We ask which of 13 sheets that contain zirconium has an ionisation energy of 6.199 eV, within 0.020 eV, and calculate the ionisation energy one candidate at a time with PBEsol in GPAW 26.7.0. Previous calculations supply the band gap for each candidate, listed here.

```
candidate    band gap (eV)
ZrHfSnS6             1.011
Zr2TiSnS8            0.635
ZrTi2S6              0.206
Zr3SeS5              0.882
Zr3HfSe6S2           0.356
ZrTiSn2Se8           0.393
Zr8TeSe3S12          0.439
Zr3HfS12             0.957
ZrSnSe2S2            0.000
ZrHf2PtS8            0.802
Zr2HfS6              1.030
ZrHfSnSeS5           0.739
Zr3TeS5              0.645
```

Among sheets that contain zirconium, a larger band gap mostly goes with a higher ionisation energy, according to earlier results. The search uses this to pick the next candidate. Zr2HfS6 comes first and gives 6.350 eV. The result exceeds the target. We therefore pick Zr3SeS5, whose band gap is smaller at 0.882 eV, and obtain 6.204 eV. It is the crystal the search is after, so no further candidate is checked.